Selecting a crystal with a set transverse speed of sound from crystals of four elements

Among 9 crystals of four elements, the workflow seeks one with a transverse speed of sound within 0.070 km/s of 2.783 km/s, calculating the transverse speed of sound with PET-OMat-S in UPET for one candidate at a time.

The table lists the volume per atom for each candidate, taken from earlier calculations.

```
candidate          volume per atom (Å³)
Zn2Ge2Sb3P (C2)                  27.045
Al4NiRhRu2 (R-3m)                13.124
BaHfTi2O6 (R3)                   12.823
Al2In4As3P3 (Cm)                 25.836
CoPd2PtSi4 (Pm)                  14.281
ZrHfV4H8 (I-4)                    8.289
NiCu4AgBi2 (Pm)                  16.837
TaWMo2N4 (P3m1)                  10.363
TaNbCN (Pmm2)                    11.328
```

Earlier results for crystals of four elements indicate that those with a larger volume per atom mostly have a lower transverse speed of sound, and the search uses this.

1. ZrHfV4H8 comes first and gives 2.989 km/s.
2. This is too high, so the next candidate has a larger volume per atom: TaWMo2N4, with 10.363 Å³. It gives 4.145 km/s.
3. Against the rule of thumb, TaWMo2N4 moved the result away from the target. Volume per atom alone does not decide, and the search goes on. Since the value is too high, the next candidate is NiCu4AgBi2, whose volume per atom is larger (16.837 Å³). Result: 1.562 km/s.
4. The linear estimate from the last two results is a volume per atom of about 13.777 Å³. The closest candidate left is CoPd2PtSi4, at 14.281 Å³, which gives 2.796 km/s.

This is the crystal being looked for. The search ends after four runs.